The aim of this search is to find the pressure at which the band gap of HfSnSO2 (P4/mmm) reaches 0.70 eV, within 0.01 eV. The question is answered with PBE calculations in GPAW 26.7.0. Runs can be carried out only at 0, 2, 4 and 6 GPa, so the answer has to be found among these settings.

As a starting point, a run at 4 GPa yields 0.75 eV. Because the result is too high and a single run cannot reveal the direction to take, a further calculation follows at 0 GPa. It gives 0.83 eV.

Drawing a straight line through the last two runs places the target near 6.5 GPa. The closest setting that can be used is 6 GPa, and there the result is 0.71 eV. This is within the tolerance, and the search ends here after three runs.